This example shows how to search for the biaxial strain in the (0001) plane that brings the mean nearest-neighbour distance of Al3Pd3PtGe (R3) to 2.572 Å, within 0.001 Å. Each run is a PBEsol calculation in VASP. We are limited to a fixed set of settings here, namely -0.8, 0, +0.8 and +1.6 %, so no other values can be chosen.

A first run at 0 % returns 2.569 Å.

Too low, then. One run alone does not show the direction, so we also run at -0.8 %, which gives 2.572 Å.

This lies within the tolerance, so the search is finished after two runs.